The question is at which share of Si replaced by C the density of Si (I4/mmm) reaches 2.9 g/cm³, within 0.1 g/cm³. We answer it with LDA calculations in SIESTA. Keep in mind that the calculations are available at 0, 25, 50, 75 and 100 % and at no other settings.

A first calculation at 25 % returns 2.6 g/cm³. This falls short of the target, but the direction of change is not yet known. A run at 75 % gives 3.2 g/cm³. From a linear estimate through the last two points, the target should be reached at roughly 50 %. Running at the nearest setting, 50 %, gives 3.0 g/cm³. This falls inside the tolerance, so no further runs are needed. In total the search took three runs.